Searching among crystals of space group P4/mmm that contain selenium for a wanted linear thermal expansion coefficient at 300 K

Which of 8 crystals of space group P4/mmm that contain selenium has a linear thermal expansion coefficient at 300 K of 31 ×10⁻⁶/K, within 1 ×10⁻⁶/K? To find out, the linear thermal expansion coefficient at 300 K is calculated for one candidate at a time with PET-OMAD-S in UPET 0.3.1.

Before the search begins, it helps to recall the shear modulus of each candidate, which earlier calculations have already provided. These values are given in the following table.

| candidate | shear modulus (GPa) |
|---|---|
| Na4SeS | 15.15 |
| Sr2SeS | 29.38 |
| K4TeSe | 8.03 |
| Ca2SeS | 36.16 |
| Mg2SeS | 46.92 |
| LaYSe2 | 22.83 |
| K4SeS | 9.60 |
| Li4SeS | 27.97 |

The choice of candidates is guided by what earlier results show for crystals of space group P4/mmm that contain selenium, namely that those with a higher shear modulus mostly have a smaller linear thermal expansion coefficient at 300 K.

We start with K4SeS, for which the calculation gives 27 ×10⁻⁶/K. Since the value lies below the target, we turn to a crystal with a lower shear modulus, namely K4TeSe with 8.03 GPa, and obtain 31 ×10⁻⁶/K. This crystal is therefore the one the search was looking for.